The aim is to find the biaxial strain in the (110) plane at which the minimum direct gap of Al2Ga3InN6 (P-4m2) comes to 2.516 eV, within 0.004 eV, using HSE06@PBE calculations in GPAW 26.7.0. PBE was used beforehand to relax the crystal structures. Calculations can be carried out only at the following settings: -2.25, -1.5, -0.75 and 0 %.

A first run at 0 % yields 2.487 eV.

With the first run at the end of the available range and its result too low, all remaining candidates lie on one side. -1.5 % is tried next and gives 2.542 eV.

From a linear estimate through the last two runs, the target lies near -0.79 %. The run at -0.75 %, the closest available, gives 2.514 eV.

Here the result falls within the tolerance, which concludes the search.